# Worked example: the pressure at which InF3 (R-3c) reaches a given density

For InF3 (R-3c) we seek the pressure that brings its density to 4.867 g/cm³, allowing a tolerance of 0.050 g/cm³. The calculations are run with r2SCAN in VASP 6.6.1. Only the settings 0, 4, 8 and 12 GPa can be computed. Intermediate values are not available.

We begin at 12 GPa and obtain 5.936 g/cm³.

It is known that pressure raises the density. With the present result too high, that points us towards 8 GPa, and the calculation there gives 5.716 g/cm³.

We moved in the right direction but fell short, and the next run is therefore at 0 GPa. It yields 4.884 g/cm³.

We are within the tolerance, so the search is complete.